A crystal with a chosen Debye temperature, picked from crystals that contain selenium

Search over 12 crystals that contain selenium for a Debye temperature of 320.99 K, within 4.00 K. Method: Stillinger-Weber. Program: LAMMPS. One candidate per run. Earlier calculations give the volume per atom of each candidate:

```
candidate           volume per atom (Å³)
ZnCd3Se3S (R3m)                    25.66
Cd3SeS2 (Imm2)                     25.75
Hg4Se3S (Cm)                       27.34
Cd6SeS5 (Cm)                       25.29
Cd4Hg2TeSe5 (P3m1)                 28.71
Zn5Te4Se (R3m)                     27.19
Zn7SeS6 (Imm2)                     20.30
Cd4Te2SeS (P-42m)                  29.93
Zn5CdSe3S3 (Cm)                    22.20
Zn3CdTe2Se2 (Cmm2)                 26.81
Zn5Cd2Se7 (R3m)                    24.08
Zn6CdTe5Se2 (R3m)                  27.38
```

For crystals that contain selenium, earlier results indicate that the Debye temperature is mostly lower where the volume per atom is larger. The search uses this to decide which candidate to try.

First candidate: Cd6SeS5, with 316.34 K.

Too low. Next is a crystal with a smaller volume per atom, Zn5CdSe3S3 at 22.20 Å³. Result: 320.68 K.

This is the one that was looked for, with the target of 320.99 K met.